Out of 13 crystals of space group Immm, I want one whose longitudinal speed of sound comes to 8.5 km/s within 0.2 km/s. The calculations use PET-OMat-S in UPET 0.3.1, and I do them for one candidate at a time.

The mean atomic mass of each candidate is known in advance, as listed here.

| candidate | mean atomic mass (u) |
|---|---|
| TaW3Si8 | 79.8 |
| Ni2W3 | 133.8 |
| HfTaB4 | 67.1 |
| Ti3CN2 | 30.6 |
| Ti2NbN3 | 38.4 |
| Sc3Al2N5 | 25.9 |
| Co2IrSi6 | 53.2 |
| NiCuAg2Sn2 | 95.9 |
| Si3SnO8 | 27.6 |
| Ni4RuSi10 | 41.1 |
| Mg5Cd2Se7 | 64.2 |
| Hf3V2N5 | 70.7 |
| Hf3Ti4N7 | 58.9 |

Earlier results for crystals of space group Immm show that those with a higher mean atomic mass mostly have a lower longitudinal speed of sound. This relation guides the choice among the candidates.

The first calculation, for Hf3V2N5, gives a longitudinal speed of sound of 6.1 km/s. Since the result is below the target, I picked a crystal with a lower mean atomic mass: Ti2NbN3, at 38.4 u. It gives 8.6 km/s. The result meets the target value 8.5 km/s, so this is the crystal I was looking for.